I searched for the biaxial strain in the (0001) plane at which the in-plane stress of Cd2AsCl (P3m1) comes to −1.8 GPa, with a tolerance of 0.2 GPa, running PBE in CP2K 2026.2. Runs are only possible at -2.4, -1.2, +1.2 and +2.4 %, so I'll stick to those.

First I tried +1.2 %. That gives 0.9 GPa. So far the value is too high. We know that more stretching needs more tensile stress, so the next setting I tried was −2.4 %. It gave −1.9 GPa. That falls inside the tolerance, and the search took two runs in total. I'd expect exactly −1.8 GPa at around −2.27 %, interpolating between the runs.